For Re (hcp), we searched for the pressure at which the lattice parameter c equals 4.4166 Å to within 0.0020 Å, using LDA as implemented in SIESTA. Runs could be performed only at 0, 2.5, 5 and 10 GPa.

The search begins at 0 GPa, with a result of 4.4273 Å.

Our value is too high. We know that pressure usually shortens the lattice parameters, so the next setting to try is 5 GPa, and it yields 4.4095 Å.

The linear estimate based on the last two runs is about 3.0 GPa. At 2.5 GPa, the nearest setting available, the result is 4.4179 Å.

This is within the tolerance of the target, and the search ends here.